### Adjusting pressure to reach a chosen band gap in SiH9C3Cl (P2_1/m)

This search looks for the pressure at which SiH9C3Cl (P2_1/m) reaches a band gap of 5.91 eV, within 0.01 eV. I ran the calculations with rVV10 in the unnamed code. The available settings are limited to 0, 0.5, 1 and 1.5 GPa, and I have no runs at any other value.

I started at 0 GPa and obtained 5.61 eV. Because the first result was too low at the extreme setting, only one side of the range is left to search. I took 1 GPa next and obtained 5.83 eV.

The linear estimate from the two latest runs is 1.36 GPa. Taking the nearest setting, 1.5 GPa, I obtained 5.91 eV. The result lies within the tolerance of the target, so no further runs are needed.